**A search by mean nearest-neighbour distance among crystals of space group P4mm**

Which of these 11 crystals of space group P4mm has a mean nearest-neighbour distance of 2.05 Å, within 0.02 Å? Each candidate is calculated in turn, with SevenNet-0 in SevenNet. For each candidate the mean atomic mass is available in advance:

| candidate | mean atomic mass (u) |
|---|---|
| SrCaCr2Bi4 | 133.5 |
| ZrTiGe2O6 | 38.0 |
| Ca2ZrTiO6 | 31.5 |
| Nb2Cr2CN | 52.6 |
| ZrHfSn2O6 | 60.3 |
| LiScZn4Ge4 | 60.4 |
| ZrHfPb2O6 | 78.0 |
| HfCrW2N2 | 104.4 |
| ZrHfIr6B | 159.3 |
| BaZrSnPbO6 | 65.0 |
| ZrHfGe2O6 | 51.1 |

In crystals of space group P4mm, the mean nearest-neighbour distance is mostly larger where the mean atomic mass is higher. Earlier results show this, and we use it to choose. The search begins with Ca2ZrTiO6, whose mean nearest-neighbour distance is 2.00 Å. The result is below the target. So the next pick is ZrTiGe2O6, with a higher mean atomic mass of 38.0 u. It gives 1.97 Å. With ZrTiGe2O6 the result got worse, not better. So the mean atomic mass is not the whole story. The search continues. Since the result is too low, the next candidate has a higher mean atomic mass. This is Nb2Cr2CN, with 52.6 u. Its result: 2.04 Å. That is close enough to 2.05 Å. This crystal is the answer.